The question to be answered is at which strain along [001] under uniaxial stress the volume per atom of Cs2SnI6 (Fm-3m) reaches 44.57 Å³, within 0.02 Å³. It is answered by calculations with PBE+D3(BJ) in CP2K. Only a limited set of settings is available for the calculations, namely -2, -1, 0, +1 and +2 %.

At 0 %, the calculation yields 44.50 Å³.

The next setting is fixed by the observation that stretching a crystal usually gives it more volume. As the present value is too low, the run is made at +1 %. It gives 44.57 Å³. The result agrees with the target within the tolerance, so the search is stopped after two runs.